**Adjusting the lattice parameter c of SrCaHf2O6 (P4/mmm) by varying the pressure**

Here the aim is to adjust the pressure until the lattice parameter c of SrCaHf2O6 (P4/mmm) comes within 0.002 Å of 4.013 Å. Each run is a calculation with LDA in VASP. The calculations can be carried out only at the following settings: 0, 2, 4, 6 and 8 GPa.

Our starting point is 0 GPa, which gives 4.047 Å. The value so far is too high. We know that pressure usually shortens the lattice parameters, so the next setting to try is 4 GPa. It gives 4.020 Å. We moved the right way, but not far enough. The next run is therefore at 6 GPa, further on, and gives 4.008 Å. The results for 4 GPa and 6 GPa bracket the target of 4.013 Å, and there is no setting between them. Neither result lies within the tolerance. The best we can report is 6 GPa, which gives 4.008 Å, together with a linear estimate of about 5.2 GPa for the setting that would meet the target.